The strain along [100] under uniaxial stress at which the volume per atom of TaW3Si8 (C2/m) reaches 14.06 Å³, within 0.01 Å³, is sought by calculations with PBE in GPAW 26.7.0. Calculations can be carried out at 0, +1, +2 and +3 % and at no other settings.

A first run is made at 0 % and gives 13.97 Å³. Because stretching a crystal usually gives it more volume, and the value so far is too low, the search was moved to +1 %. A value of 14.06 Å³ was found. The target of 14.06 Å³ is thereby met within the tolerance. No further runs are needed.